## Tuning the volume per atom of Mn3WAs2P2 (Pm) by biaxial strain in the (001) plane

I want the biaxial strain in the (001) plane at which the volume per atom of Mn3WAs2P2 (Pm) reaches 13.951 Å³, within 0.030 Å³. I calculate it with PBEsol in the unnamed plane-wave code. Runs are possible at 0, +1.2, +2.4 and +3.6 % only.

At 0 % the result is 13.395 Å³. The value so far is too low. Since stretching a crystal usually gives it more volume, I moved to +1.2 %, which gave 13.587 Å³. A linear estimate gives about +3.5 %. I take +3.6 %, the nearest setting, and get 13.955 Å³. This is close enough to 13.951 Å³. The search ends after three runs.

The table lists every run so far, in the order of execution.

| strain (%) | volume per atom (Å³) |
|---|---|
| 0 | 13.395 |
| 1.2 | 13.587 |
| 3.6 | 13.955 |